Screening crystals of space group Pm-3m by effective electron mass

Among 8 crystals of space group Pm-3m, one with an effective electron mass of 0.460 mₑ is sought, within 0.010 mₑ. The candidates are calculated one by one with PBE in VASP 6.6.1.

Previously calculated values of the band gap are shown below. Each row is one candidate.

```
candidate    band gap (eV)
Ca3PF3                 2.3
Ba3CaH8                0.6
CaZr8Pb7O24            2.5
Sc3InN4                0.5
Ca3PbF8                5.1
Li8S3O                 3.0
Sr4SeS3                2.4
Ba3CdF8                4.5
```

The choice of candidate relies on earlier results for crystals of space group Pm-3m. In those results, the effective electron mass is mostly larger where the band gap is larger. The search starts with CaZr8Pb7O24. The result is 0.339 mₑ. The result is below the target. The next candidate should have a larger band gap. That is Li8S3O, at 3.0 eV, which gives 0.465 mₑ. This crystal is the one that was searched for.